The aim was to find the pressure for which Ta2Nb3N5 (C2/m) has a density of 10.88 g/cm³, to a tolerance of 0.01 g/cm³. Calculations were carried out with PET-OMat-S in UPET 0.3.1. Runs are available at 0, 2, 4 and 8 GPa and at no other settings.

An initial calculation at 0 GPa returned 10.74 g/cm³. The value obtained so far was too low. Since pressure raises the density, the next run used 2 GPa, which gave 10.81 g/cm³. From a linear estimate through the last two runs, the target should be reached at roughly 4.0 GPa. At 4 GPa, the closest accessible setting, the value was 10.88 g/cm³. The result is within the tolerance, and no further runs were needed. In total the search took three runs.